The task is to find, among 13 crystals that contain gallium, one with a band gap of 2.69 eV, within 0.10 eV. Candidates are calculated one by one with PBE+D2 in Quantum ESPRESSO 7.5. Before these calculations, the structures had been relaxed with PBEsol.

Each candidate's mean atomic mass is already available. The table shows it:

| candidate | mean atomic mass (u) |
|---|---|
| AlGaIn2S6 (R3) | 52 |
| Al2GaInO6 (Cm) | 33 |
| GaFe3C (Pm-3m) | 50 |
| Ga4AsP3 (P-43m) | 56 |
| AlGaSbP (R3m) | 62 |
| GaCd2AgO4 (P2/m) | 58 |
| ZnGa6SiN8 (P-42m) | 39 |
| Al2GaIn3N6 (Cm) | 46 |
| GaInS3 (R32) | 56 |
| AlGa2PN2 (I-4m2) | 38 |
| Al4GaP5 (Imm2) | 33 |
| Al2GaInO6 (P-3m1) | 33 |
| Ga2AsN (R3m) | 57 |

We rely on a trend seen in crystals that contain gallium. There, the band gap is mostly smaller when the mean atomic mass is higher. The trend applies only to crystals that contain gallium. The search begins with GaFe3C. The result is 0.00 eV. This is too low. The next candidate should have a lower mean atomic mass. Al2GaInO6 (Cm), at 33 u, gives 2.68 eV. This crystal meets the target. No further candidates are needed.